Here the task is to find, among 12 crystals of three elements, a crystal with a maximum atomic spin moment of 2.04 μB, within 0.20 μB. The maximum atomic spin moment is calculated in the unnamed code with r2SCAN, candidate by candidate.

Previous calculations provide the volume per atom for all candidates.

| candidate | structure | volume per atom (Å³) |
|---|---|---|
| Ti3NbO8 | Cmmm | 9.48 |
| GdSiO | R-3m | 17.81 |
| KGdTe2 | R-3m | 36.33 |
| Gd2CuO4 | I4/mmm | 12.76 |
| Ce2CuO4 | I4/mmm | 13.35 |
| LaFeO3 | R-3c | 12.22 |
| CdCoO2 | P4/nmm | 11.37 |
| KDyTe2 | R-3m | 35.91 |
| Hf3VN4 | Pm-3m | 11.20 |
| Ti3VS8 | Immm | 19.21 |
| Er3InN | Pm-3m | 21.70 |
| NdSiO | R-3m | 18.84 |

Among crystals of three elements, a larger volume per atom has mostly gone together with a larger maximum atomic spin moment in earlier results, and the choice of candidates follows this trend. The calculation for the first candidate, GdSiO, yields 6.84 μB. This is too high, so a crystal with a smaller volume per atom comes next: Ti3NbO8, with a volume per atom of 9.48 Å³. It gives 0.21 μB. By a linear estimate, a volume per atom of about 11.78 Å³ should meet the target. Among the remaining crystals, CdCoO2 lies nearest with 11.37 Å³. Its result is 2.50 μB. A straight line through the last two results suggests a volume per atom near 10.99 Å³. Hf3VN4, at 11.20 Å³, is the nearest remaining candidate and yields 1.93 μB. The value matches 2.04 μB within the tolerance, so this is the crystal sought.